For Al4As3P (Pmm2), we search for the biaxial strain in the (001) plane that yields a mean nearest-neighbour distance of 2.3982 Å, allowing a deviation of 0.0010 Å. Each trial is a calculation with GFN1-xTB in tblite. The calculations, however, can only be carried out at 0, +0.75, +1.5 and +2.25 %, and at no other settings.

At 0 %, the initial run gives a value of 2.3912 Å. The result up to this point is too low. It is known that stretching a crystal usually moves its atoms apart, so the setting has to be shifted accordingly, and with +1.5 % the calculation gives 2.4009 Å. Drawing a straight line through the two latest results, we expect the target near +1.08 %. We therefore run at +0.75 %, the closest setting available, and obtain 2.3961 Å. No available setting reaches the target. The two neighbouring settings +0.75 % and +1.5 % bracket 2.3982 Å, yet both results miss it by more than the tolerance. Of these, +0.75 % comes closest with 2.3961 Å, and a linear interpolation places the target at about +1.08 %.